The aim is the share of Ge replaced by Sn that brings the density of La2Zn6Ge3 (P-62m) to 6.836 g/cm³, within 0.005 g/cm³. Calculations with PET-OMat-S in UPET 0.3.1 answer this. Computations were restricted to 0, 33.3, 66.7 and 100 %.

The calculation at 0 % comes first and gives 6.799 g/cm³. The value from the first run, made at an extreme setting, is below the target. The search therefore moves to the settings on one side, starting with 66.7 %, which gives 6.870 g/cm³.

A linear estimate from the last two runs puts the target at about 35 %. The nearest setting available is 33.3 %, which gives 6.835 g/cm³. This meets the target within tolerance, which ends the search.